## Electronic permittivity of Cs2TeCl6 (Fm-3m) as a function of biaxial strain in the (001) plane

At which biaxial strain in the (001) plane does the electronic permittivity of Cs2TeCl6 (Fm-3m) come to 3.088, within 0.006? Calculations with r2SCAN in the unnamed plane-wave code give the answer. Results can be looked up for the settings -2, -1, 0, +1 and +2 %, but not for any intermediate setting.

Starting at 0 %, we obtain 3.121.

The result is above the target. A single run does not tell us the direction, so a second one follows at +1 %, giving 3.089. This is within the tolerance, so the search stops here.